**Biaxial strain in the (001) plane as a control on the in-plane stress of Mg5ZnO6 (Cmmm)**

I now ask what biaxial strain in the (001) plane brings the in-plane stress of Mg5ZnO6 (Cmmm) to −1.88 GPa, allowing a tolerance of 0.30 GPa. To find out, I carried out a series of LDA calculations in CP2K. Calculations are available only at the following settings: -1, -0.5, +0.5 and +1 %.

The first run, at −1 %, gives −3.59 GPa.

The search has so far produced a value that is too low. As more stretching needs more tensile stress, the setting to try next is −0.5 %. Its result is −1.74 GPa.

That is close enough to −1.88 GPa, and the search is complete.

Interpolation between the calculated points places exactly −1.88 GPa at approximately −0.538 %.